For MgGaInO4 (R3m), I look for the biaxial strain in the (0001) plane at which the strain normal to the plane comes to −1.33 %, within 0.20 %, using PBEsol in VASP 6.6.1. I can run the calculations at -1.6, -0.8, +0.8 and +1.6 % and at no other settings.

I start at −0.8 % and get 0.77 %.

The value so far is too high. Since a crystal that is stretched in a plane usually gets thinner across it, I move to +0.8 %, which gives −0.72 %.

A straight line through the last two runs reaches the target at about +1.46 %. The nearest setting available is +1.6 %, and it gives −1.45 %.

That result is close enough to −1.33 %, and the search ends after three runs.